Finding the biaxial strain in the (001) plane that gives MgGeN2 (Pna2_1) a set volume per atom

The task: find the biaxial strain in the (001) plane that gives MgGeN2 (Pna2_1) a volume per atom of 11.62 Å³, within 0.02 Å³. We calculate with PBEsol+D3 in SIESTA 5.4.2. Only a fixed set of settings is available: -2.25, -1.5, -0.75 and 0 %.

We start at 0 %. The result is 11.88 Å³. Our current result is too high. Because stretching a crystal usually gives it more volume, we choose -1.5 % next. That run gives 11.63 Å³. This meets the target of 11.62 Å³. The search ends.